The question is at which biaxial strain in the (010) plane the effective hole mass of GeSn3O8 (C2/m) reaches 1.432 mₑ, within 0.005 mₑ. Calculations with PBEsol in VASP answer it. Calculations are available only at 0, +1.5, +3 and +4.5 %, so the answer must be chosen from these settings.

In the first run, at +1.5 %, the value obtained is 1.473 mₑ. With the value above the target and no slope available from one run, a second run is made at 0 %, giving 1.432 mₑ. This meets the target of 1.432 mₑ within the tolerance, and no further runs are needed.